Finding the strain along [110] under uniaxial stress that gives CdS (zinc blende) a chosen volume per atom

For CdS (zinc blende), we look for the strain along [110] under uniaxial stress at which the volume per atom comes to 25.388 Å³, within 0.008 Å³. Each run is a calculation with r2SCAN in the unnamed code. Calculations are available only at the following settings: 0, +1, +2 and +3 %.

A first run at +2 % yields 25.505 Å³. The value so far is too high. Since stretching a crystal usually gives it more volume, the next setting should lie on the side this indicates, so we try 0 %. It gives 25.384 Å³. This lies close enough to the target, and we stop here.